# Tuning the in-plane stress of AlGa4In3As8 (Pm) by biaxial strain in the (001) plane

The question is at which biaxial strain in the (001) plane the in-plane stress of AlGa4In3As8 (Pm) reaches -2.29 GPa, to within 0.20 GPa. We answer it by calculation with PET-OMat-S in UPET 0.3.1. We should keep in mind that runs can only be made at the following settings: -2, -1, +1 and +2 %.

A first run at -1 % yields -1.16 GPa.

The value so far is too high. Since more stretching needs more tensile stress, the next setting should lie on the side this indicates, and so we take -2 %, which gives -2.33 GPa.

The run at -2 % gives -2.33 GPa, close enough to -2.29 GPa, and the search ends after two runs.

An interpolation between the runs places exactly -2.29 GPa at roughly -1.97 %.